This search covers 12 crystals of two elements, and the aim is a density of states near the Fermi level of 0.27 states/eV per atom within 0.03 states/eV per atom. Candidates are calculated one by one with HSEsol in the unnamed code. Before these calculations, all structures were relaxed with r2SCAN.

The table below lists the mean atomic mass, already known, for each candidate.

\begin{tabular}{lr}
\hline
candidate & mean atomic mass (u) \\
\hline
TiCu2 (Cmcm) & 58 \\
Ge2Sn3 (Cm) & 100 \\
Ta3Ru (Fm-3m) & 161 \\
TiN (NiAs type) & 31 \\
Ta3Nb (Fm-3m) & 159 \\
TiN (P6\_3/mmc) & 31 \\
Ta3Mo (Fm-3m) & 160 \\
TiN (R3m) & 31 \\
TiN (rock salt) & 31 \\
TiSi2 (Cmcm) & 35 \\
RuO2 (rutile) & 44 \\
TiAl2 (Cmcm) & 34 \\
\hline
\end{tabular}

Guiding the choice is a trend seen in earlier results for crystals of two elements, where a higher mean atomic mass mostly goes with a higher density of states near the Fermi level.

Starting with Ta3Nb, the calculation gives 1.15 states/eV per atom. The value lies above the target, so the search turns to a lower mean atomic mass and takes TiN (NiAs type), at 31 u. This gives 0.25 states/eV per atom. The target of 0.27 states/eV per atom is met by TiN (NiAs type), at 0.25 states/eV per atom, after two runs.